Target: formation energy of -1.9009 eV/atom, tolerance 0.0600 eV/atom. Candidates: 10 crystals that contain titanium. Method: PBEsol. Program: VASP 6.6.1. Calculations are made one candidate at a time. Values of mean nearest-neighbour distance for all candidates are available from earlier calculations and are given in the table.

```
candidate	structure	mean nearest-neighbour distance (Å)
Ti2Cr2C3	C2/m	1.977
TiNb2PdSi4	Pm	2.522
Rb2Ti2Cu2PN3	Fmm2	2.193
Ti2S2O	P-6m2	2.224
TiO2	P2_1/c	1.914
TiTaSi2	Immm	2.561
Ti2Ni3S2	R-3m	2.285
TiMo3N4	Pm-3m	2.136
TiTaW2Mo4	R-3m	2.712
TiNi2PdSi8	Cmmm	2.370
```

The choice is guided by earlier results for crystals that contain titanium: in these, the formation energy is mostly higher where the mean nearest-neighbour distance is larger.

The search begins with TiTaW2Mo4, which gives -0.1430 eV/atom.

To lower the result, Ti2S2O is chosen, whose mean nearest-neighbour distance is smaller (2.224 Å). Its value is -1.9233 eV/atom.

This crystal is the one sought, and the search ends.